**Tuning Sr2PtS2O2 (Imm2) to a chosen lattice parameter c by varying the pressure**

This search asks which pressure gives Sr2PtS2O2 (Imm2) a lattice parameter c of 13.829 Å, within 0.020 Å. The calculations are done with PBE in SIESTA. Runs can be done at 0, 3, 6 and 9 GPa, but not at any setting in between or beyond.

The first run, at 6 GPa, gives 13.941 Å. The value we have is too high, and we know that pressure usually shortens the lattice parameters. That points us to 9 GPa. This run gives 13.828 Å. That meets the target: at 9 GPa the result is 13.828 Å, after two runs in total. Exactly 13.829 Å would correspond to about 8.97 GPa, interpolating between the runs.